**The strain along [001] under uniaxial stress required for a given minimum direct gap of PbTe (rock salt)**

The question considered here is at which strain along [001] under uniaxial stress the minimum direct gap of PbTe (rock salt) reaches 0.747 eV, to within 0.004 eV. It is answered by calculations with RPBE in ABINIT. Before these calculations, the structures were relaxed with a different method, PBEsol. It should be understood that results can be obtained solely at -2.4, -1.2, 0, +1.2 and +2.4 %.

Starting at 0 %, one obtains 0.735 eV. As the result is too low and its dependence on the setting is not yet known, a second run is carried out at -2.4 %. The value obtained is 0.640 eV. Moving in the opposite direction, the next run is made at +1.2 %. It gives 0.754 eV. The target of 0.747 eV lies between the results for the neighbouring settings 0 % and +1.2 %, but neither result is within the tolerance. The closer of the two is +1.2 %, with 0.754 eV. A straight line between the two results reaches the target at about +0.8 %.

A complete list of the runs, arranged in the order in which they were made, is given below.

```
strain (%)  minimum direct gap (eV)
0                             0.735
-2.4                          0.640
1.2                           0.754
```